Screening crystals that contain cadmium for volume per atom

Calculations with PBE+U in VASP 6.6.1, done one candidate at a time, are used to find which of 10 crystals that contain cadmium has a volume per atom of 22.0 Å³ within 0.5 Å³.

The table lists the candidates with their known mean atomic masses.

```
candidate            mean atomic mass (u)
NaCdNi2F7 (Imma)                     35.1
LiCdNi2F7 (Imma)                     33.6
CsCrCdF6 (Imma)                      45.7
NaCdCoF6 (P321)                      34.3
CdFeNi4O8 (F-43m)                    37.9
CrCd3RhO6 (R-3c)                     53.5
GdCd4Pd2 (P4_2/mnm)                 117.1
LiGd4Mg3Cd4 (Amm2)                   96.5
Gd2CdPt2 (P4/mbm)                   163.4
CdFeCoO4 (Imma)                      41.6
```

Among crystals that contain cadmium, a higher mean atomic mass has mostly gone with a larger volume per atom in earlier results, and the search uses this to choose. The search opens with CdFeNi4O8, whose volume per atom comes out as 11.0 Å³. With the result too low, GdCd4Pd2 is chosen for its higher mean atomic mass of 117.1 u. It returns 21.8 Å³. Here the crystal that was looked for is found, and no further candidates are needed.